### Looking for the biaxial strain in the (001) plane that gives LiHf2BiO6 (C2/m) the wanted minimum direct gap

This search looks for the biaxial strain in the (001) plane that brings the minimum direct gap of LiHf2BiO6 (C2/m) to 4.26 eV (tolerance 0.01 eV). Calculations use HSE06@PBE in GPAW. Structures come from an earlier relaxation with PBE. The available settings are limited to -1.6, -0.8, 0, +0.8 and +1.6 %, and the answer must be sought among these.

First run at 0 %: 4.31 eV. Too high so far. To see which direction helps, a second run at −0.8 %: 4.25 eV. Close enough to 4.26 eV, so we're done. Between the runs, interpolation gives about −0.667 % for exactly 4.26 eV.